This search looks for the volume per atom that brings the pressure of CdTe (rock salt) to −0.6 GPa, with a tolerance of 0.1 GPa, using revPBE calculations run in the unnamed code. Only the settings 30.258, 30.851, 32.206 and 32.922 Å³ were available for the runs.

We begin at 32.206 Å³, which yields −2.7 GPa.

With the value too low, the choice of the next setting follows from the fact that a smaller volume means a higher pressure. Accordingly, 30.258 Å³ is tried next, and it yields −0.7 GPa.

This is within the tolerance, and the search ends with two runs in total.